At which biaxial strain in the (001) plane does Al3In5AsP7 (Cm) have a density of 4.22 g/cm³, within 0.01 g/cm³? This is determined with PBEsol calculations in GPAW. Permitted settings for the runs are -3, -1.5, 0, +1.5 and +3 %. Intermediate values are not available.

A first calculation at 0 % yields 4.15 g/cm³.

The value is too low. Since stretching a crystal usually lowers its density, the next run uses -3 %, which gives 4.28 g/cm³.

A straight-line estimate gives about -1.6 %. The nearest setting, -1.5 %, yields 4.21 g/cm³.

The target is met within the tolerance, which ends the search.